# Matching a prescribed maximum zone-centre phonon frequency without LO shift within a set of crystals that contain selenium

Which of 13 crystals that contain selenium has a maximum zone-centre phonon frequency without LO shift of 350.50 cm⁻¹, within 10.00 cm⁻¹? We calculate maximum zone-centre phonon frequency without LO shift for one candidate at a time, at the PET-MAD-S 1.6 level with UPET 0.3.1.

Below, the candidates are listed with their known mean atomic mass.

| candidate | mean atomic mass (u) |
|---|---|
| Mg3Be2Se4S (I-4m2) | 43.9 |
| TaVSe5 (P-1) | 89.5 |
| Zn3Te2Se (I-4m2) | 88.4 |
| Zn2Pb2TeSe2S (P3m1) | 107.8 |
| AgSe (zinc blende) | 93.4 |
| Ge4Sn4Te7Se (Cm) | 108.6 |
| Cu3AsSe2S2 (Cmm2) | 61.0 |
| Li4PbSe2I2 (P4/mmm) | 71.9 |
| Mg3Se2S (Imm2) | 43.8 |
| Cu2HgSnSe4 (I-4) | 95.3 |
| MgZnSe2 (P-4m2) | 61.9 |
| Zn4SeO7 (F-43m) | 37.7 |
| CsLaTeSe (Pmm2) | 119.6 |

Within crystals that contain selenium, previous results link a higher mean atomic mass mostly to a lower maximum zone-centre phonon frequency without LO shift. The next candidate is chosen with this in mind.

First in line is Zn3Te2Se, with a maximum zone-centre phonon frequency without LO shift of 203.87 cm⁻¹. A lower mean atomic mass is needed, and MgZnSe2 (61.9 u) is calculated next, returning 308.62 cm⁻¹. Linear estimation from the latest pair suggests a mean atomic mass near 51.3 u, so Mg3Be2Se4S (43.9 u) is next, yielding 527.98 cm⁻¹. The linear estimate for mean atomic mass is about 58.5 u. Of the remaining candidates, Cu3AsSe2S2 (61.0 u) is nearest and returns 344.20 cm⁻¹. At 344.20 cm⁻¹, the value for Cu3AsSe2S2 satisfies the target.